This section follows a search through 15 crystals of space group C2 for an effective hole mass of 2.07 mₑ, with a tolerance of 0.10 mₑ, where each candidate was calculated in turn with PBEsol in Quantum ESPRESSO 7.5.

For each candidate, the minimum direct gap is already known from previous calculations and is shown below.

| candidate | minimum direct gap (eV) |
|---|---|
| K2Hg3Pb2S8 | 1.16 |
| SnSiO4 | 3.01 |
| LiV2BiO7 | 2.46 |
| ScGaSi2O7 | 4.18 |
| SiGe3O8 | 3.78 |
| LaYNb2O8 | 3.74 |
| YAlN2 | 2.15 |
| TiSi2O6 | 4.39 |
| KLiTa2O6 | 4.39 |
| K2SnPbO3 | 1.16 |
| Al6SbAs2P3 | 1.05 |
| B5Sb2AsN2 | 0.79 |
| AuAsP2Se7 | 0.69 |
| LiScAs2O7 | 3.74 |
| CsRbTiI3Br3 | 0.74 |

For crystals of space group C2, previous results indicate that the effective hole mass is mostly larger when the minimum direct gap is larger, and the search made use of this. The first candidate is LiV2BiO7, whose effective hole mass comes out as 1.37 mₑ. To raise the value, the search moves to a larger minimum direct gap and takes LiScAs2O7 (3.74 eV), which gives 3.66 mₑ. The two most recent results, joined by a straight line, point to a minimum direct gap near 2.85 eV, and SnSiO4, with 3.01 eV the closest of those left, gives 2.09 mₑ. This crystal meets the target within the tolerance and ends the search.